# Selecting from crystals that contain zinc by Debye temperature

The target is a Debye temperature of 373 K, with a tolerance of 10 K, among 16 crystals that contain zinc. Each candidate is calculated in turn with PBEsol in VASP 6.6.1. The table below lists the volume per atom of each candidate, taken from earlier calculations.

\begin{tabular}{lrr}
\hline
candidate & structure & volume per atom (Å³) \\
\hline
YZn5 & P6/mmm & 16.25 \\
ZnTe & P6\_222 & 25.15 \\
MgZn2BeTe4 & P3m1 & 27.74 \\
CaZn5 & P6/mmm & 16.81 \\
Zn2BeSeS2 & I-4m2 & 18.43 \\
Mg3ZnSi4O12 & C2 & 10.94 \\
MgZnCd2Te4 & Pmm2 & 32.35 \\
Na4ZnCdS4 & I222 & 22.11 \\
TiZnO3 & R-3 & 10.26 \\
Mg3Zn3W2N8 & Pm & 12.48 \\
Mg2ZnCd2Te5 & R3m & 32.61 \\
Zn3HgSe2S2 & Pmm2 & 22.25 \\
MgZn3Se4 & Cm & 23.35 \\
Zn4Te2SeS & P-42m & 24.23 \\
ZnCd2HgTe4 & Cm & 32.63 \\
ZnHgS2 & P6\_3mc & 22.21 \\
\hline
\end{tabular}

Within crystals that contain zinc, earlier results point to a lower Debye temperature for those with a larger volume per atom, in most cases. This serves as a guide in the search.

Starting with ZnHgS2, the calculation gives 226 K. The result falls short of the target. Moving to a smaller volume per atom, the next candidate is Mg3Zn3W2N8 (12.48 Å³), which gives 440 K. A linear estimate from the last two results gives a volume per atom of about 15.53 Å³. With 16.25 Å³, YZn5 is the closest of the remaining crystals, and it yields 375 K. That makes it the crystal sought, and the search stops after three runs.